The biaxial strain in the (001) plane at which the density of Zn5TeSe3S (Imm2) reaches 5.216 g/cm³, within 0.009 g/cm³, was determined from PET-OMAD-S calculations performed with UPET 0.3.1. No runs are possible at settings other than -1.5, 0, +1.5 and +3 %.

A value of 5.276 g/cm³ resulted from the initial run at 0 %. The value obtained so far was too high. Since stretching a crystal usually lowers its density, the search moved to +3 %, which gave 5.162 g/cm³. A linear estimate from the previous two runs suggests +1.6 %. Accordingly, +1.5 % was chosen as the nearest available setting, yielding 5.215 g/cm³. The target of 5.216 g/cm³ is thus met within the tolerance, and the search was concluded after three runs.